Which biaxial strain in the (0001) plane gives Zn2SiSnO6 (R3) the minimum direct gap we want

What biaxial strain in the (0001) plane puts the minimum direct gap of Zn2SiSnO6 (R3) at 4.2 eV? Within 0.1 eV is good enough. We try settings one by one with GLLB-SC in GPAW 26.7.0. The structures weren't relaxed with the same method. That was done beforehand with PBEsol. We can't pick any setting we like. We can run at -1.2, 0, +1.2 and +2.4 %, and only there.

We start at 0 %. That gives 4.6 eV. We're above the target. Which way to move? One run can't say. So we try −1.2 %, and get 4.8 eV. A linear estimate from the last two runs says about +2.4 %. Closest available is +2.4 %. It gives 4.2 eV. That is within the tolerance. We stop here.

Let's put all the runs in one table, first to last.

\begin{tabular}{lr}
\hline
strain (\%) & minimum direct gap (eV) \\
\hline
0 & 4.6 \\
-1.2 & 4.8 \\
2.4 & 4.2 \\
\hline
\end{tabular}